Looking through crystals with the half-Heusler structure for the right maximum zone-centre phonon frequency without LO shift

Among 8 crystals with the half-Heusler structure, I looked for one with a maximum zone-centre phonon frequency without LO shift of 219 cm⁻¹, within 6 cm⁻¹, calculating one at a time with optB88-vdW in SIESTA 5.4.2.

From calculations done before, the volume per atom of each candidate is as follows:

| candidate | volume per atom (Å³) |
|---|---|
| NaSrSb | 36.544 |
| IrMoSi | 16.877 |
| CoMoSi | 14.340 |
| ScRhS | 17.576 |
| YNiBi | 22.661 |
| YPtBi | 25.695 |
| RuMoSi | 16.491 |
| NaSrAs | 30.851 |

The guide here was a trend from earlier results for crystals with the half-Heusler structure, in which a larger volume per atom mostly comes with a lower maximum zone-centre phonon frequency without LO shift.

Starting with NaSrSb, I got a maximum zone-centre phonon frequency without LO shift of 147 cm⁻¹. Too low, so I picked YPtBi, whose volume per atom of 25.695 Å³ is smaller. Its result was 156 cm⁻¹. Since the result was too low, I moved to a crystal with a smaller volume per atom, ScRhS (17.576 Å³), and got 243 cm⁻¹. With the result too high, YNiBi came next because of its larger volume per atom (22.661 Å³). It gave 181 cm⁻¹. Unfortunately, the search ended without finding it. What the results and the search rule point to is a volume per atom between 17.576 Å³ and 22.661 Å³, and there is no untested candidate left in that range. The closest value was that of ScRhS, at 243 cm⁻¹.